## Which biaxial strain in the (0001) plane gives TaNbAl10 (P312) the wanted volume per atom

We search for the biaxial strain in the (0001) plane that brings the volume per atom of TaNbAl10 (P312) to 16.397 Å³, with a tolerance of 0.020 Å³. Each run uses r2SCAN in VASP. The choice of settings is limited to 0, +0.75, +1.5 and +2.25 %.

The first run, at +0.75 %, gives 16.086 Å³. So far the result is too low. We know that stretching a crystal usually gives it more volume. This points to +1.5 % as the next setting, which gives 16.239 Å³. From the last two runs, a linear estimate gives roughly +2.27 %. The nearest setting is +2.25 %, with a result of 16.394 Å³. This falls within the tolerance. The search is complete after three runs.